**Search for the biaxial strain in the (0001) plane that gives CaSi2 (R-3m) a target strain normal to the plane**

The question is at which biaxial strain in the (0001) plane the strain normal to the plane of CaSi2 (R-3m) reaches 0.5 %, within 0.1 %. Calculations with PBE in VASP 6.6.1 answer it. Runs are possible only at the following settings: -2.4, -1.2, +1.2 and +2.4 %.

The first setting is +2.4 %. It yields -0.9 %.
Status: the value is too low. Known relation: a crystal that is stretched in a plane usually gets thinner across it. Next setting: +1.2 %. Result: -0.5 %.
The last change helped but fell short. The next setting, -2.4 %, lies further in the same direction. It gives 1.0 %.
By a straight line through the last two points, the target lies near -1.2 %. -1.2 % is the nearest setting available. It yields 0.5 %.
This matches the target of 0.5 % closely enough. The search ends.